This section searches 10 crystals that contain mercury for a band gap of 2.050 eV, within 0.050 eV. Calculations are done individually with VASP, using HSE06. The crystal structures had been relaxed with PBE before these calculations. Known values of the mean atomic mass for all candidates are given in the following table.

| candidate | structure | mean atomic mass (u) |
|---|---|---|
| Hg4Te3Se | R3m | 158 |
| MgHgS2 | P-4m2 | 72 |
| Cd5HgTe2SeS3 | Pm | 99 |
| Zn5HgTe4Se2 | P3m1 | 100 |
| CdHgPCl | P3m1 | 95 |
| CdHgS2 | P-4m2 | 94 |
| Hg7Te5Se2 | R3m | 157 |
| Cd4Hg2Te5S | P3m1 | 127 |
| CdHgTeSe | R3m | 130 |
| Cd5HgTeSe2S3 | Pm | 95 |

Earlier results for crystals that contain mercury show that those with a higher mean atomic mass mostly have a smaller band gap. This guides the choice of candidates. For CdHgTeSe, the first candidate, the calculated band gap is 0.287 eV. Too low. Moving to a lower mean atomic mass, the next run is MgHgS2 (mean atomic mass 72 u), with a result of 2.032 eV. The result matches the target, which identifies this crystal as the one sought and ends the search.